## Dependence of the band gap of CdTe (zinc blende) on the isotropic strain

This section determines the isotropic strain that brings the band gap of CdTe (zinc blende) to 1.36 eV, to within 0.01 eV, using r2SCAN as implemented in the unnamed plane-wave code. Calculations are available only at the settings -3, -2.5, -2, -1.5, -1, -0.5 and 0 %.

A first calculation at −1.5 % gives a value of 1.31 eV.

Since the result is too low and its dependence on the setting is not yet known, a second calculation is made at −2.5 %, giving 1.41 eV.

A straight line through the last two runs reaches the target at about −2.00 %. The nearest available setting is −2 %, which gives 1.36 eV.

That result is within the tolerance, and the search is complete after three runs.